**Searching crystals of three elements for a given band gap**

Let's find a crystal among 9 crystals of three elements whose band gap is 2.989 eV, within 0.100 eV. We run GPAW with MS2 on one candidate at a time. The geometry of each crystal comes from an earlier relaxation with PBE.

We don't have to calculate the mean atomic mass. It is already known for all candidates:

```json
[
  {"candidate": "AlGa2P3 (R3)", "mean atomic mass (u)": 43},
  {"candidate": "HfGeO4 (Cmmm)", "mean atomic mass (u)": 53},
  {"candidate": "In2CuAu (P-3m1)", "mean atomic mass (u)": 123},
  {"candidate": "Li6Br3N (C2/m)", "mean atomic mass (u)": 30},
  {"candidate": "Ba3PbO (Pm-3m)", "mean atomic mass (u)": 127},
  {"candidate": "Nb2PbO6 (R3)", "mean atomic mass (u)": 54},
  {"candidate": "MgGeO3 (R32)", "mean atomic mass (u)": 29},
  {"candidate": "GeSnC2 (R3m)", "mean atomic mass (u)": 54},
  {"candidate": "TiGeO3 (Amm2)", "mean atomic mass (u)": 34}
]
```

We can use a trend from earlier results: among crystals of three elements, when the mean atomic mass goes up, the band gap mostly goes down. So when the band gap should be smaller, we pick a candidate whose mean atomic mass is higher. We start with In2CuAu, and its band gap comes out as 0.000 eV. This is below the target. The next crystal is TiGeO3, whose mean atomic mass of 34 u is lower. It gives 2.303 eV. As the result falls short of the target, MgGeO3, with a lower mean atomic mass of 29 u, is calculated next and gives 3.005 eV. That settles it: this is the crystal we were looking for, found after three runs.